### Search over biaxial strain in the (001) plane for a chosen volume per atom of TiTaVSi6 (P2)

Question: at which biaxial strain in the (001) plane does the volume per atom of TiTaVSi6 (P2) reach 12.94 Å³, within 0.03 Å³? I answer it with SCAN calculations in VASP. The settings available to me are -3, -2, -1 and 0 %, and no others.

At -2 % the first run gives 13.16 Å³.

Stretching a crystal usually gives it more volume. With the current value too high, that points me to -3 %, and the run there gives 12.96 Å³. This is close enough to 12.94 Å³, and the search ends.